Selecting one of the crystals of four elements by its shear modulus

A shear modulus of 87 GPa, within 2 GPa, is sought among 14 crystals of four elements. Candidates are calculated one after another with SevenNet-l3i5 in SevenNet 0.13.0. The table lists the candidates with their formation energy. The values come from earlier calculations.

```
candidate	structure	formation energy (eV/atom)
NbAlWC	P-6m2	-0.29
Cu3Si2GeP6	C2	-0.14
Hf2Ti2Si3Ge	Pm	-0.74
Fe4CoNiPt2	Pmmm	-0.21
Sr2NbGaO6	P4/mmm	-2.61
HfTiCd2O6	R3	-2.37
Nb4TlO5F	P4/mmm	-2.07
Al2Ga2InP5	Imm2	-0.47
LuYMgGe2	Cmmm	-0.76
ZnAl4CdO8	F-43m	-2.52
LiIn3P2Te2	P-4m2	-0.44
Ni6Ru2Si3Ge	Pm	-0.46
RbLiTa2O6	P4/mmm	-2.56
Y4NiPt3Sb4	P-43m	-1.15
```

Earlier results for crystals of four elements show that those with a higher formation energy mostly have a lower shear modulus. This trend guided the choice of candidates.

The search starts with Fe4CoNiPt2. The result is 68 GPa. This is too low. A crystal with a lower formation energy is next. This is LuYMgGe2, with a formation energy of −0.76 eV/atom. It gives 34 GPa. The result for LuYMgGe2 moved away from the target. This goes against the rule of thumb. The formation energy is not all that counts. The search continues. We are below the target and therefore move to a lower formation energy. For Sr2NbGaO6, at −2.61 eV/atom, we find 86 GPa. This crystal is therefore the one sought.